Determination of the biaxial strain in the (10-10) plane that yields a target density in Al2AsP (P3m1)

Using tblite 0.8.0 at the GFN1-xTB level, we search for the biaxial strain in the (10-10) plane at which the density of Al2AsP (P3m1) equals 3.03 g/cm³ within 0.01 g/cm³. Runs could be performed exclusively at -1.5, 0, +1.5 and +3 %, and no intermediate settings were considered.

The first run, at 0 %, gives 3.09 g/cm³. The value obtained so far is too high. Since stretching a crystal usually lowers its density, the next run used +3 %, which gave 2.98 g/cm³. From a linear estimate through the last two points, the target is expected near +1.6 %. We therefore run at +1.5 %, the closest available setting, and obtain 3.04 g/cm³. The result agrees with the target of 3.03 g/cm³ within the tolerance, which concludes the search.